**Finding the strain along [0001] under uniaxial stress that gives Ge3N4 (P6_3/m) a chosen band gap**

Which strain along [0001] under uniaxial stress gives Ge3N4 (P6_3/m) a band gap of 1.80 eV, within 0.01 eV? Runs with PBE in Quantum ESPRESSO 7.5 settle it. Calculations can be done at 0, +0.8, +1.6 and +2.4 % and at no other setting.

The search starts at 0 %, with a result of 1.89 eV. Starting at the extreme setting left a value that is too high. Every remaining setting lies on one side. The next run uses +0.8 % and gives 1.86 eV. A linear estimate from the last two runs puts the target near +2.40 %. The closest setting, +2.4 %, gives 1.72 eV. A straight line through the two latest runs points to about +1.49 %. The run at +1.6 %, closest to it, gives 1.80 eV. That result is close enough to 1.80 eV. The search stops after four runs.